Searching crystals that contain indium for a target band gap

We look for a crystal among 10 crystals that contain indium whose band gap is 0.85 eV, to within 0.08 eV. Each candidate is calculated separately with r2SCAN+rVV10, using VASP 6.6.1. Before these calculations, all structures were relaxed with r2SCAN. The following table gives the known mean atomic mass of the candidates.

| candidate | structure | mean atomic mass (u) |
|---|---|---|
| TaInO4 | P2/c | 59.96 |
| AlGaIn2As4 | Cm | 78.25 |
| In2Ag9Au | Cmmm | 116.45 |
| Al2Ga3InAs6 | P3m1 | 68.96 |
| Sc3AlInN5 | Cm | 34.67 |
| InAg | P4/mmm | 111.34 |
| AlGa3In2As6 | Cm | 76.28 |
| InTlTe2 | I4/mcm | 143.60 |
| Y2Al3InN6 | C2/m | 38.13 |
| InAlSb2 | R3m | 96.33 |

To guide the choice, we rely on a trend seen in earlier results for crystals that contain indium: where the mean atomic mass is higher, the band gap is mostly smaller.

We start with In2Ag9Au and obtain a band gap of 0.00 eV. We are below the target and go to a lower mean atomic mass: the calculation for InAlSb2, with a mean atomic mass of 96.33 u, yields 0.83 eV. This crystal is therefore the one we were looking for, and the search ends after two runs.